The biaxial strain in the (001) plane at which SiCN2 (Pmn2_1) reaches a chosen maximum zone-centre phonon frequency without LO shift

At which biaxial strain in the (001) plane does the maximum zone-centre phonon frequency without LO shift of SiCN2 (Pmn2_1) reach 1177.44 cm⁻¹, within 2.00 cm⁻¹? To answer this I ran calculations with r2SCAN in the unnamed plane-wave code. Only the settings 0, +1, +2 and +3 % can be run, and no values in between.

The first run, at 0 %, gave 1188.44 cm⁻¹. With the extreme setting of the first run giving too high a result, every remaining candidate lay on a single side of it. Of these, +2 % was tried next, and the calculation returned 1166.44 cm⁻¹. A linear estimate from the last two runs places the target at about +1.0 %. I ran the nearest available setting, +1 %, and obtained 1178.10 cm⁻¹. As this is within the tolerance, no further runs were needed. The search took three runs in total.